At which biaxial strain in the (0001) plane does the mean nearest-neighbour distance of AlGa2N3 (P3m1) reach 1.909 Å, within 0.002 Å? I answer this with r2SCAN calculations in VASP. You can choose among -2, -1, 0, +1 and +2 %, since these are the settings at which runs can be done.

Starting at +1 %, I obtain 1.927 Å. The value so far is too high. Since stretching a crystal usually moves its atoms apart, I know which side to search on, and I try 0 % next. It gives 1.918 Å. The linear estimate from the last two runs is about -1.0 %. I use -1 %, the nearest available setting, which gives 1.909 Å. This is within the tolerance of the target, so I stop here after three runs.